For CrB4 (Immm), we seek the share of Cr replaced by Mo at which the lattice parameter a comes to 2.828 Å within 0.006 Å, using PBEsol calculations in VASP. Calculations are available only at 0, 33.3, 66.7 and 100 %, so the answer must be chosen from these settings.

At 66.7 %, the starting point, the result is 2.906 Å. The value is too high so far, and the direction of change is not yet known, so 33.3 % is tried next. The result is 2.868 Å. As the previous step helped but did not suffice, the setting is moved on to 0 %. The result is 2.829 Å. This meets the target of 2.828 Å within the tolerance, and no further runs are needed.